Which of the crystals of space group P3m1 that contain chlorine has the wanted band gap

Which of these 10 crystals of space group P3m1 that contain chlorine has a band gap of 2.47 eV, within 0.09 eV? I answered this with PBEsol calculations in GPAW 26.7.0, one candidate after another. The crystal structures were relaxed beforehand with PBE, not with the method used here.

The mean atomic mass is already known for every candidate and is listed below.

```
candidate      mean atomic mass (u)
Tl3BiSbCl9                     90.2
Cs3BiSbCl9                     74.9
CsAu3SbCl                     146.8
Na3BiSbCl9                     51.3
CsAu3PCl                      131.7
Rb3BiSbCl9                     64.7
Cs2ZnCdBr3Cl3                  79.0
K3BiSbCl9                      54.8
CsAu3AsCl                     139.0
Ag4Au2BrCl5                    90.2
```

Among crystals of space group P3m1 that contain chlorine, a higher mean atomic mass has mostly gone with a smaller band gap in earlier results, so I let that guide which candidate to try.

The first run, on CsAu3SbCl, gives 0.67 eV.

The value falls short, so the next candidate is Tl3BiSbCl9, with the lower mean atomic mass of 90.2 u. I get 2.51 eV.

So this is the one, found after two runs.